**Memo: formation energy requirement and candidate selection among crystals of space group I4/mcm**

To find which of 13 crystals of space group I4/mcm reaches a formation energy of −1.73 eV/atom (within 0.10 eV/atom), candidates were run one by one with PBEsol in VASP.

Known values of the mean nearest-neighbour distance, from earlier calculations, are as follows.

| candidate | mean nearest-neighbour distance (Å) |
|---|---|
| CsPbBr3 | 3.106 |
| KHF2 | 1.545 |
| ScInO3 | 2.102 |
| CaZrO3 | 2.150 |
| Al5Ru | 2.555 |
| Sr3TiO5 | 2.139 |
| Th2GaH4 | 2.196 |
| FeSb2 | 2.767 |
| Rb3ZnCl5 | 2.714 |
| SrBiNO2 | 2.237 |
| CuGe2 | 2.591 |
| KInSe2 | 2.823 |
| Na3SeO4F | 2.003 |

Within crystals of space group I4/mcm, the mean nearest-neighbour distance and the formation energy have tended to rise together: those with a larger mean nearest-neighbour distance mostly have a higher formation energy. This informs the choice. Run 1: Th2GaH4, with −0.59 eV/atom. The value is above target. A smaller mean nearest-neighbour distance should help, so KHF2 (mean nearest-neighbour distance 1.545 Å) was run next and gives −2.33 eV/atom. The value is below target. A larger mean nearest-neighbour distance should help, so Na3SeO4F (mean nearest-neighbour distance 2.003 Å) was run next and gives −1.63 eV/atom. That matches the target of −1.73 eV/atom, and the search ends after three runs.